This section asks which thickness of a film with (100) faces gives Ni5Pd (C2/m) a mean nearest-neighbour distance of 2.4311 Å, within 0.0020 Å, and answers it with MACE-MPA-0 calculations in MACE. Calculations can be done at 3.8, 7.5, 11.3 and 15.1 Å and at no other setting.

The first run, at 3.8 Å, gives 2.4203 Å.

A value that is too low at the outermost setting leaves a single direction open. The search therefore continues with 7.5 Å and obtains 2.4309 Å.

The result lies close enough to 2.4311 Å, so the search stops after two runs.